This search looks for the strain along [001] under uniaxial stress that brings the band gap of Al3Ga4InN8 (Cm) to 2.10 eV within 0.01 eV. All runs use r2SCAN in VASP. These results rest on structures relaxed earlier with PBE. The available settings are 0, +1, +2 and +3 %, and runs at settings in between are not possible.

At +2 %, the first result is 2.04 eV. The result lies below the target. To find out which way to move, a second run is made at +3 %, giving 1.97 eV. The linear estimate through the last two points is about +1.1 %. At +1 %, the nearest setting available, the result is 2.10 eV. Here the result falls within the tolerance around the target 2.10 eV, and the search ends.